## Strain along [001] under uniaxial stress as a handle on the volume per atom of SiGeO4 (P2)

The question here is which strain along [001] under uniaxial stress brings the volume per atom of SiGeO4 (P2) to 13.02 Å³, with a tolerance of 0.01 Å³. The runs were done with r2SCAN in the unnamed plane-wave code. The set of possible settings is limited to -1.5, -1, -0.5 and 0 %.

At 0 %, the first result is 13.07 Å³. Our value is too high. It is known that stretching a crystal usually gives it more volume. Following that, we try -0.5 % and obtain 13.03 Å³. At -0.5 %, the result of 13.03 Å³ meets the target of 13.02 Å³, after two runs.